The target is a density of 4.39 g/cm³ for GaAlAs2 (R3m), to within 0.01 g/cm³. The setting varied is strain along [0001] under uniaxial stress, and each run uses PBEsol in GPAW. Of all possible settings, only 0, +1.2, +2.4 and +3.6 % are covered by calculations.

Starting at 0 % yields 4.45 g/cm³. So far the result is too high, and stretching a crystal usually lowers its density. The search therefore moves to +2.4 %, which gives 4.39 g/cm³. With that, the result lies within the tolerance, and the search stops after two runs.